At which share of Pd replaced by Ni does the lattice parameter c of CuPd2Sn (Pmmm) reach 7.7710 Å, within 0.0050 Å? Runs with MACE-MPA-0 in MACE answer this. The available settings are 0, 25, 62.5, 87.5 and 100 %. No other setting can be run.

The first run, at 87.5 %, gives 7.7617 Å. Too low, but the direction is not yet clear from a single run. A second run at 25 % gives 7.8711 Å.

The results at 25 % and 87.5 % bracket the target. A run at 62.5 % gives 7.7739 Å. This is within the tolerance. The search is complete after three runs.